At which strain along [001] under uniaxial stress does the uniaxial stress of BeGeP2 (I-42d) reach 3.6 GPa? We allow a tolerance of 0.4 GPa and find the answer with PET-OMat-S calculations in UPET 0.3.1. It helps to know from the start that runs are possible only at -3, -1.5, +1.5 and +3 % and at no setting in between.

To start, we run the calculation at -3 %. It gives -3.4 GPa. The value so far is too low. We know that more stretching needs more tensile stress, so the next setting should lie on the side this points to. We try -1.5 %, which gives -1.7 GPa. The last two runs define a straight line, and that line reaches the target near +3.2 %. The closest setting on offer is +3 %. It gives 3.7 GPa. That result lies within the tolerance, and we can stop here. The search took three runs.